For Si2C3 (R3m), the biaxial strain in the (11-20) plane is sought at which the mean nearest-neighbour distance equals 1.701 Å within a tolerance of 0.002 Å. The calculations are done with PBEsol in the unnamed plane-wave code. The settings for which runs can be made are limited to -3, -2, -1 and 0 %. Values between or beyond these cannot be calculated.

The search begins at −2 %, where the result is 1.706 Å. It is known that stretching a crystal usually moves its atoms apart. As the value so far is too high, the next setting lies on the side this indicates, and the run at −3 % gives 1.694 Å. Neither −3 % nor −2 % gives a result within the tolerance, although the target of 1.701 Å lies between them and they are neighbours among the available settings. The nearer one is −2 %, with 1.706 Å. By linear interpolation, the target would be reached at about −2.4 %.